Question: which pressure gives MnSnO3 (R-3) a volume per atom of 12.252 Å³, to within 0.040 Å³? Runs with UPET at the PET-OMat-S level settle it. We can run at 0, 2.5, 5 and 7.5 GPa and at no other setting.

The run at 0 GPa comes first and gives 12.595 Å³. The value so far is too high. Since pressure lowers the volume per atom, the next setting is 5 GPa, which gives 12.159 Å³. With the target between the values at 0 GPa and 5 GPa, a run at 2.5 GPa follows, giving 12.368 Å³. Neither 2.5 GPa nor 5 GPa, which are neighbours among the available settings, gives a result within tolerance, although 12.252 Å³ lies between the two. The nearest result is 12.159 Å³, from 5 GPa. Interpolating linearly gives about 3.9 GPa.